For W (bcc), we search for the pressure that gives a product of resistivity and mean free path of 7.87 ×10⁻¹⁶ Ω m² within 0.01 ×10⁻¹⁶ Ω m². The runs use PBE in FLEUR. Before these calculations, all structures had been relaxed with PBEsol. Calculations are available only at 0, 2, 4 and 6 GPa.

The search begins at 0 GPa, with a result of 7.96 ×10⁻¹⁶ Ω m². The search began at an end of the available settings. That result exceeds the target. The next candidate is 4 GPa, on the only side left. It yields 7.81 ×10⁻¹⁶ Ω m².

The last two runs suggest, by a straight line, about 2.4 GPa. The closest setting we can use is 2 GPa. It yields 7.87 ×10⁻¹⁶ Ω m². It matches the target of 7.87 ×10⁻¹⁶ Ω m² within the tolerance. No further runs are needed.

The following table gives every run in sequence.

| pressure (GPa) | resistivity × mean free path (×10⁻¹⁶ Ω m²) |
|---|---|
| 0 | 7.96 |
| 4 | 7.81 |
| 2 | 7.87 |